Worked exercise: searching crystals of three elements for a given formation energy

Exercise: search 15 crystals of three elements for a formation energy of -2.81 eV/atom. The tolerance is 0.10 eV/atom. We calculate one candidate at a time with PBE+U in VASP.

For all candidates, the mean atomic mass is known in advance. The values are as follows.

| candidate | mean atomic mass (u) |
|---|---|
| V4Sb2O9 (Pbam) | 39.4 |
| GdMn2F8 (I-42m) | 38.1 |
| V3AgO6 (P2) | 35.7 |
| Mn2Cd3O7 (I4/mmm) | 46.6 |
| K2VF7 (Pmmn) | 26.2 |
| Sr3CrO5 (I4/mcm) | 43.9 |
| Tl4CoF7 (I-4m2) | 84.1 |
| Gd3Ga2Pt6 (Im-3m) | 162.0 |
| VTeO4 (P2_1/c) | 40.4 |
| EuInPd (Pnma) | 124.4 |
| GdPd4As6 (C2/c) | 93.9 |
| Na2VO3 (Pnma) | 24.2 |
| Ca2V3O8 (C2/m) | 27.8 |
| EuOs4Sb12 (Im-3) | 139.6 |
| V3PbO7 (P2_1/m) | 42.9 |

Among crystals of three elements, a higher mean atomic mass mostly goes with a higher formation energy. This is known from earlier results. It helps us choose the next candidate.

Step 1: calculate V3PbO7. The result is -2.31 eV/atom. We are above the target. We therefore move to a lower mean atomic mass. The candidate K2VF7 has 26.2 u and gives -2.98 eV/atom. A linear estimate from the last two results suggests a mean atomic mass of about 30.4 u. Among those left, Ca2V3O8 is nearest, at 27.8 u. Its result is -2.87 eV/atom. This is within the tolerance. So this crystal is the one we were looking for.